**Which pressure gives ZrWMo2Te6Se2 (Pm) the mean nearest-neighbour distance we want**

The task is to find the pressure at which ZrWMo2Te6Se2 (Pm) has a mean nearest-neighbour distance of 2.6466 Å, within 0.0020 Å. I use r2SCAN+rVV10 calculations in VASP 6.6.1 for it. The available runs cover 0, 2, 4 and 8 GPa, with nothing in between.

The first result, at 0 GPa, is 2.6668 Å.
So far the value comes out too high. I choose 4 GPa next because pressure usually brings the atoms closer together, and it gives 2.6460 Å.
This meets the target 2.6466 Å within the tolerance, so no further runs are needed.